Which of these 9 crystals of space group R-3m that contain germanium reaches a density of states near the Fermi level of 0.759 states/eV per atom, to within 0.010 states/eV per atom? Candidates were calculated one by one, PBE in the unnamed plane-wave code. Each candidate already has a calculated mean nearest-neighbour distance from earlier work. These are the values:

| candidate | mean nearest-neighbour distance (Å) |
|---|---|
| Mn2HgIr4Ge | 2.584 |
| GeSn | 2.662 |
| Mn2Co4HgGe | 2.440 |
| Pd3GePb2 | 2.747 |
| Ga3Ge2 | 2.990 |
| Ca2Pd3Ge | 2.767 |
| Mn2Ni4HgGe | 2.470 |
| In2Pd3Ge | 2.662 |
| Pd3GeSn2 | 2.695 |

Earlier results for crystals of space group R-3m that contain germanium show that those with a larger mean nearest-neighbour distance mostly have a lower density of states near the Fermi level. That guides the choice here.

The calculated density of states near the Fermi level of Pd3GePb2, the first candidate, is 0.512 states/eV per atom.

The result is too low. Mn2Ni4HgGe, whose mean nearest-neighbour distance is 2.470 Å and so smaller, gives 0.688 states/eV per atom.

That is below target. Next is Mn2Co4HgGe, with a smaller mean nearest-neighbour distance of 2.440 Å. Result: 0.765 states/eV per atom.

That is close enough to 0.759 states/eV per atom to be within the tolerance, so this crystal is the one sought.